# Locating the biaxial strain in the (110) plane that yields a desired mean nearest-neighbour distance for MgAg2SnSe4 (I-42m)

Using UPET with PET-OMAD-S, we search for the biaxial strain in the (110) plane that brings the mean nearest-neighbour distance of MgAg2SnSe4 (I-42m) to 2.5752 Å within 0.0010 Å. Runs can be carried out only at -1.5, -0.75, 0, +0.75 and +1.5 %, with no intermediate settings.

A first calculation at -0.75 % returns 2.5728 Å. The value obtained so far is too low. It is known that stretching a crystal usually moves its atoms apart, so the search moves to +0.75 % and obtains 2.5833 Å.

Between -0.75 % and +0.75 % the result crosses the target, so the run at 0 % follows, giving 2.5792 Å. The target of 2.5752 Å is bracketed by the neighbouring settings -0.75 % and 0 %, and no setting lies in between. Of the two, -0.75 % comes closer with 2.5728 Å, still outside the tolerance. Linear interpolation suggests about -0.47 %.